Among 13 crystals of space group R-3m, one with an elastic constant C33 of 103.54 GPa is sought. The tolerance is 20.00 GPa. Calculations use PBEsol in VASP and cover one candidate per run. Input data: the mean nearest-neighbour distance of each candidate, from earlier calculations.

```
candidate	mean nearest-neighbour distance (Å)
Tl2BrCl	3.20
Sr2NCl	2.72
ZnGeN2	2.08
InOF	2.21
K5ICl4	3.17
Al2CO	1.95
CaCN2	1.54
TlBiTe2	3.19
SrSn2As2	2.85
TlBiSe2	3.01
SrHgO2	2.11
CsLuS2	2.87
TlBiS2	2.90
```

Among crystals of space group R-3m, a larger mean nearest-neighbour distance mostly goes with a lower elastic constant C33. Earlier results show this. The search uses it as a guide.

The first candidate is ZnGeN2. Its elastic constant C33 comes out as 419.91 GPa.

Too high. The next pick is Tl2BrCl, whose mean nearest-neighbour distance is larger, at 3.20 Å. It gives 25.89 GPa.

The target should lie near a mean nearest-neighbour distance of 2.98 Å, by a straight line through the last two results. TlBiSe2 has 3.01 Å, the nearest value left. The calculation gives 54.87 GPa.

A straight line through the last two results puts the target at a mean nearest-neighbour distance of about 2.69 Å. Among those left, Sr2NCl comes nearest, at 2.72 Å. It gives 92.74 GPa.

This crystal is the one sought. The search ends after four runs.